# Which of the crystals of space group P-43m reaches the wanted band gap

We search 11 crystals of space group P-43m for a band gap of 0.86 eV within 0.05 eV, running PW91 in PySCF 2.15.1 for one candidate after another. The crystal structures were relaxed beforehand with PBEsol. The mean atomic mass of each candidate is already known:

```
candidate  mean atomic mass (u)
Si5Ge3                     44.8
Al3GaBi4                  123.3
Ti3SiGe4                   57.8
GaAl3As4                   56.3
Ge3Sn5                    101.4
Ge3C5                      34.7
SiGe4Sn3                   84.3
AlIn3P4                    61.9
Ta3SiGe4                  107.7
Al3GaSb4                   79.7
Al3InP4                    40.0
```

The choice of candidate follows a trend seen in earlier results for crystals of space group P-43m: a higher mean atomic mass mostly comes with a smaller band gap.

Starting with Ge3Sn5, we obtain a band gap of 0.00 eV. Below the target, so the search turns to a lower mean atomic mass. AlIn3P4, at 61.9 u, yields 1.23 eV. A straight line through the two latest results suggests a mean atomic mass of about 73.8 u. The next run is for Al3GaSb4, at 79.7 u, and gives 0.50 eV. Status: no hit. The results collected so far and the search rule narrow the mean atomic mass of the wanted crystal to between 61.9 u and 79.7 u. None of the candidates not yet run lies inside this window. The closest value was 0.50 eV, for Al3GaSb4.